The task is to find the biaxial strain in the (0001) plane at which Ga2TeSe (R3m) has a minimum direct gap of 0.8 eV, within 0.1 eV, using r2SCAN+D3(BJ) calculations in GPAW. Not every setting is open to calculation. Runs can be carried out at -3.6, -2.4, -1.2 and 0 % only.

At -2.4 %, the starting point, the result is 1.4 eV. The value is above the target. With a single point the direction is unclear, so the next run is at 0 %, giving 0.9 eV. This lands close enough to the target of 0.8 eV, and the search stops there.